For ZnHgS2 (P3m1), the strain along [0001] under uniaxial stress is sought at which the band gap equals 0.723 eV, with a tolerance of 0.007 eV. The values are obtained from calculations with rSCAN in GPAW 26.7.0. The atomic positions and cell shapes were taken from earlier relaxations carried out with PBE. For this purpose, computations are limited to the values -1.6, -0.8, 0, +0.8 and +1.6 %.

The search begins at 0 %, where the result is 0.804 eV. This value is too high, and a single run does not indicate in which direction to proceed. A second run is therefore made at −0.8 %, giving 0.840 eV.

The last two runs, joined by a straight line, indicate the target at roughly +1.80 %. The closest setting that can be used is +1.6 %, where the result is 0.724 eV. The target is thereby reached within the tolerance, and the search closes after three runs.